We want to find, among 12 crystals of space group I4/mcm that contain oxygen, one with a mean nearest-neighbour distance of 2.1195 Å, give or take 0.0300 Å. Candidates are calculated one after another with PBE in VASP.

The table below gives the mean atomic mass of each candidate, which is already known.

```
candidate  mean atomic mass (u)
BaCu2B2O6                  34.7
KO3                        21.8
LuScO3                     53.6
ScInO3                     41.6
Ba3HfO5                    74.5
SrBiNO2                    68.5
SrZrO3                     45.4
LuYO3                      62.4
SrCu2B2O6                  30.2
NaO3                       17.7
AlGaO3                     28.9
SrRuO3                     47.3
```

Previous results for crystals of space group I4/mcm that contain oxygen point to a trend: a higher mean atomic mass mostly comes with a larger mean nearest-neighbour distance. The search follows this trend.

We start with NaO3, which gives 1.6749 Å.

Too low, then, so we look for a higher mean atomic mass and pick SrRuO3 (47.3 u). The result is 2.1158 Å.

That makes this the crystal we were after, and the search is complete.